Target: a band gap of 2.08 eV for H2C11OF4 (P-1), within 0.03 eV. Setting varied: pressure. Method: HSE06+D3(BJ) in the unnamed plane-wave code. Only the settings 0, 2, 4 and 6 GPa can be used here, so any value in between has to be judged from these runs.

The first run, at 0 GPa, gives 2.76 eV.

Starting from an extreme setting, the first result was too high. Settings on that side are exhausted by definition, so we move inward to 2 GPa. The result there is 2.45 eV.

A straight line through the last two runs reaches the target at about 4.4 GPa. The nearest available setting is 4 GPa, which gives 2.23 eV.

From a linear estimate through the last two points, the target should be reached at roughly 5.4 GPa. Running at the nearest setting, 6 GPa, gives 2.06 eV.

This is acceptably close to the target of 2.08 eV, so the search is complete.